Selecting from crystals that contain lead by net spin moment per atom

Which of 14 crystals that contain lead has a net spin moment per atom of 0.42 μB, within 0.05 μB? We calculate the net spin moment per atom one candidate at a time with PBE in VASP 6.6.1. For each candidate, the density of states near the Fermi level is already known from earlier calculations:

| candidate | DOS within 0.2 eV of the Fermi level (states/eV per atom) |
|---|---|
| Mn2CdFe4Pb (R-3m) | 1.2 |
| VPbO3 (cubic perovskite) | 0.4 |
| VPbAsN (P3m1) | 0.5 |
| ZrRuPb2O6 (P4mm) | 0.3 |
| Ba2MoPbO6 (P4/mmm) | 0.4 |
| CoPb2TeO6 (Fm-3m) | 0.7 |
| TiAg2PbO4 (I-4m2) | 0.2 |
| FePb (P2_13) | 1.1 |
| Mn2GaAg4Pb (R-3m) | 0.4 |
| TiRuPb2O6 (Pmm2) | 0.4 |
| LaRu3Pb2 (P6/mmm) | 1.2 |
| SrRu2PbO6 (I-42m) | 0.5 |
| Fe2Co4SiPb (R-3m) | 0.6 |
| BaMnPb2 (I4/mmm) | 0.9 |

Since earlier results for crystals that contain lead mostly pair a higher density of states near the Fermi level with a larger net spin moment per atom, we choose candidates accordingly.

CoPb2TeO6 comes first, and its net spin moment per atom is 0.30 μB. The value is too low, and FePb, having a higher density of states near the Fermi level of 1.1 states/eV per atom, is therefore examined. It gives 1.23 μB. A linear estimate from the last two points suggests a density of states near the Fermi level near 0.8 states/eV per atom. Of those left, BaMnPb2, at 0.9 states/eV per atom, comes closest and yields 0.94 μB. We stop the search after three runs. Our results indicate a density of states near the Fermi level in the range from 0.7 states/eV per atom to 0.9 states/eV per atom for the wanted crystal, aiming at 0.42 μB. None of the candidates not yet tried falls within this window. CoPb2TeO6's result, 0.30 μB, came closest.